The 12 films with (110) faces are searched for an ionisation energy of 4.4 eV, within 0.1 eV, by calculating one candidate at a time with HSE06@PBE in GPAW. Structures had been relaxed with r2SCAN before these calculations.

Earlier calculations give the following values of band gap for the candidates:

```
candidate      crystal structure             film  band gap (eV)
AlAs(110)            zinc blende           12.1 Å            1.7
TaAlO4(110)               I4_1md            4.6 Å            5.7
SiC(110)             zinc blende  7.7 Å, H-capped            3.0
CdSe(110)            zinc blende            4.4 Å            2.7
InAgS2(110)               Pna2_1           10.6 Å            1.8
Cs2Te3(110)               Cmc2_1           20.6 Å            1.3
NaNO2(110)                  Imm2            9.1 Å            4.5
AlN(110)             zinc blende           15.5 Å            4.1
NaLiSiH6(110)              F-43m           10.0 Å            2.9
CaC2(110)                 I4/mmm           16.2 Å            2.7
Cs2PtBr6(110)              Fm-3m            7.5 Å            2.7
KCl(110)               rock salt           13.3 Å            5.6
```

Among films with (110) faces, those with a larger band gap have mostly had a higher ionisation energy in earlier results, and the choice of candidates follows this.

For CaC2(110), the first candidate, the ionisation energy is 5.8 eV. The result is too high, so AlAs(110) follows, with a smaller band gap of 1.7 eV. It yields 5.7 eV. To bring the value down, Cs2Te3(110) with a smaller band gap (1.3 eV) is calculated next: 4.4 eV. The target of 4.4 eV is met by Cs2Te3(110), with 4.4 eV, after three runs.